Target minimum optical phonon frequency for SrZrN2 (R-3m): search over biaxial strain in the (0001) plane

The biaxial strain in the (0001) plane is sought at which SrZrN2 (R-3m) has a minimum optical phonon frequency of 113.4 cm⁻¹, to within 0.8 cm⁻¹. The minimum optical phonon frequency is calculated with PET-MAD-S 1.6 using UPET. Runs can be performed at -2.4, -1.6, -0.8 and 0 %, and at no other setting.

A first calculation at 0 % gives 101.6 cm⁻¹. The first run used the extreme setting at one end of the available range, and its value was already too low. Only settings on one side of it could therefore raise the value, and the next run used −1.6 %, which gave 113.7 cm⁻¹. The deviation from the target is within the tolerance. The search therefore ends.